Find the pressure at which ZrTiN2 (R-3m) has a lattice parameter c of 15.288 Å, within 0.020 Å. The runs use PET-OMat-S in UPET. We may compute the crystal at 0, 5, 10 and 20 GPa and at no other setting.

Run 1, at 10 GPa, gives 15.114 Å. So far the result is too low, and pressure usually shortens the lattice parameters. This points to 5 GPa, which gives 15.200 Å. A linear estimate gives about -0.1 GPa. The nearest setting that can be run is 0 GPa. It gives 15.293 Å. The result meets the target 15.288 Å within the tolerance, so no further run is needed.